### Searching crystals of three elements for a chosen band gap

We have 12 crystals of three elements and want one with a band gap of 6.010 eV, give or take 0.200 eV. Each candidate gets its own PBEsol calculation in GPAW. Before these calculations, r2SCAN relaxes the crystal structures. Below, each candidate appears with its known mean atomic mass.

```
candidate     structure  mean atomic mass (u)
Si5Ge5Sn2          P3m1                  61.7
ZnBeSe2          Pmn2_1                  58.1
ZrPdTe4           P-3m1                 118.0
NaPt3C           P6/mmm                 124.0
CdPbS2             P3m1                  95.9
ZnBe2F6            C222                  21.9
Cd2Sn3O8           C2/m                  54.5
In2AsP             P3m1                  83.9
ZrRhAs     half-Heusler                  89.7
PbZrO3             Pbam                  69.3
Li2GeO3          Cmc2_1                  22.4
Al2RhRu              Pm                  64.5
```

Among crystals of three elements, a higher mean atomic mass mostly goes with a smaller band gap, according to earlier results. The search uses this to pick its next candidate.

We begin with PbZrO3, which gives 2.651 eV. Too low. We turn to ZnBe2F6, whose mean atomic mass is lower at 21.9 u, and obtain 5.922 eV. This crystal fits the target, and the search finishes after two runs.